**Selecting crystals that contain platinum by their Fermi velocity: a worked example**

The question is which of 11 crystals that contain platinum reaches a Fermi velocity of 3.22 ×10⁵ m/s, to within 0.20 ×10⁵ m/s. Each candidate is calculated separately with PBE, using VASP.

The following table gives the volume per atom of the candidates, taken from earlier calculations.

| candidate | structure | volume per atom (Å³) |
|---|---|---|
| AlPt3 | Cu3Au type | 15.023 |
| NiCu2Pt | P3m1 | 12.936 |
| AuPtSn2 | P-3m1 | 22.192 |
| AgPt | P4/mmm | 16.544 |
| MnPtAs | half-Heusler | 18.083 |
| PtSb | NiAs type | 21.418 |
| Pt2O | CdI2 type | 13.647 |
| Ni2PdPt | I4/mmm | 13.298 |
| NiPtSi | I-4m2 | 14.205 |
| CuPt2 | I4/mmm | 14.445 |
| NiPtGe | I-4m2 | 15.486 |

Among crystals that contain platinum, a larger volume per atom mostly goes with a higher Fermi velocity, as earlier results show. We use this to choose among the candidates.

Candidate 1 is NiPtGe, with a calculated Fermi velocity of 8.18 ×10⁵ m/s. Too high. Following the rule of thumb, we pick NiCu2Pt, with a smaller volume per atom of 12.936 Å³. The result is 3.20 ×10⁵ m/s. The result lies within the tolerance around the target, which makes this crystal the answer to the search.